The task was to find a crystal with a mean nearest-neighbour distance of 2.372 Å, within 0.040 Å, among 12 crystals of space group I-4. Calculations used PBE in the unnamed code, one crystal after another.

The mean atomic mass was already known for every candidate. It is listed below.

| candidate | mean atomic mass (u) |
|---|---|
| ZrZnCu2S4 | 51 |
| GaInHgTe4 | 128 |
| BPO4 | 18 |
| Ga2HgSe4 | 94 |
| CdCu2GeTe4 | 103 |
| AuPS4 | 59 |
| Ga2HgS4 | 67 |
| K2HgSiSe4 | 78 |
| BaSrRuSnO6 | 54 |
| ZrHfSiGeO8 | 42 |
| Ga2HgTe4 | 121 |
| ScGaIn2N4 | 50 |

For crystals of space group I-4, earlier data linked mean atomic mass and mean nearest-neighbour distance. A higher mean atomic mass mostly came with a larger mean nearest-neighbour distance. That guided which candidate we tried. The search began with ZrHfSiGeO8, which gave 1.800 Å. This was too low. We picked CdCu2GeTe4, with a higher mean atomic mass of 103 u. The result was 2.633 Å. Fitting a straight line to the last two results gave a mean atomic mass of about 84 u. The next run was on K2HgSiSe4, with 78 u. The value was 2.635 Å. K2HgSiSe4 did not follow the rule. Its result moved away from the target. Mean atomic mass alone did not decide the outcome. We continued. To bring the value down, the next choice has a lower mean atomic mass: BaSrRuSnO6, with 54 u, giving 2.155 Å. A straight line through the last two results put the target at a mean atomic mass of about 65 u. Of the crystals left, Ga2HgS4 came nearest, with 67 u. It gave 2.352 Å. That result lay within the tolerance. This was the crystal looked for, found after five runs.